This search runs through 10 crystals of three elements, one PET-MAD-S 1.6 calculation in UPET 0.3.1 at a time, until a Debye temperature of 281.87 K, within 20.00 K, turns up. The following table collects the mean nearest-neighbour distance of each candidate, as known from earlier calculations.

```
candidate,mean nearest-neighbour distance (Å)
Si3SnC4 (P-43m),1.95
InCu2Sb (P-6m2),2.60
K2PtF4 (P4/mmm),2.21
CsRb3F4 (Pm-3m),2.87
Hf4TaN5 (I4/mmm),2.23
Ga4As3P (Amm2),2.41
Si5SnN8 (Pm),1.75
Mg4PbS5 (I4/mmm),2.57
NaInF4 (R-3m),2.17
Zn4HgS5 (I-4m2),2.36
```

For crystals of three elements, earlier results link the two properties in opposite directions: where the mean nearest-neighbour distance is larger, the Debye temperature is mostly lower. That pattern steers the search.

NaInF4 goes first, with a Debye temperature of 354.09 K.

Too high. We turn to Hf4TaN5, whose mean nearest-neighbour distance is larger at 2.23 Å, and obtain 413.28 K.

Hf4TaN5 goes the wrong way, which shows that the mean nearest-neighbour distance alone does not decide the outcome. We carry on. To bring the value down, we try Zn4HgS5, with a mean nearest-neighbour distance of 2.36 Å, which is larger. It returns 287.68 K.

This crystal fits the target, and the search finishes after three runs.